### Finding a crystal with a given mean nearest-neighbour distance among crystals of space group Cm

We are looking for a mean nearest-neighbour distance of 2.4453 Å, within 0.0200 Å, among 13 crystals of space group Cm. The mean nearest-neighbour distance is calculated for one crystal at a time, with r2SCAN+D3(BJ) in VASP 6.6.1.

We already know the mean atomic mass of every candidate, as listed below.

```
candidate    mean atomic mass (u)
MgSn5O6                     59.49
In4TeSe2S                   97.11
Mo2TeS3                     69.28
NbSnSe2S2                   72.28
AlB4As2N3                   26.21
Nb4TeSe4S3                  75.94
Sb4As2Te3Se                109.87
BiSbS4                      76.50
Ga6Te4SeS                   86.65
W3MoTeS7                    83.29
Pt2Se3S                    109.86
NbW3S8                      75.08
Ga4Te2SeS                   80.64
```

Among crystals of space group Cm, a higher mean atomic mass has mostly gone with a larger mean nearest-neighbour distance in earlier results, which tells us where to look.

As a first try we take NbSnSe2S2. The calculated mean nearest-neighbour distance is 2.5256 Å. Too high a result points to a lower mean atomic mass, and MgSn5O6, at 59.49 u, is calculated next, yielding 2.1102 Å. Using a linear estimate through the last two points, we aim for a mean atomic mass of about 69.81 u. That leads us to Mo2TeS3, with 69.28 u, and the result is 2.4463 Å. This crystal meets the target, and we have found it after three runs.